The aim was to identify the pressure at which MgO (wurtzite) has a density of 2.967 g/cm³, within 0.050 g/cm³. To this end, SCAN calculations were carried out with GPAW. Only the settings 0, 1.5, 3, 4.5 and 6 GPa could be sampled in the calculations.

The search was started at 0 GPa, where 2.851 g/cm³ was found.

The value obtained so far was too low. Since pressure raises the density, the search moved to 1.5 GPa, which gave 3.082 g/cm³.

The target of 2.967 g/cm³ falls between the results obtained with 0 GPa and 1.5 GPa, which are neighbouring settings, yet neither result lies within the tolerance. The nearer value, 3.082 g/cm³, corresponds to 1.5 GPa. An estimate of approximately 0.8 GPa is obtained by linear interpolation.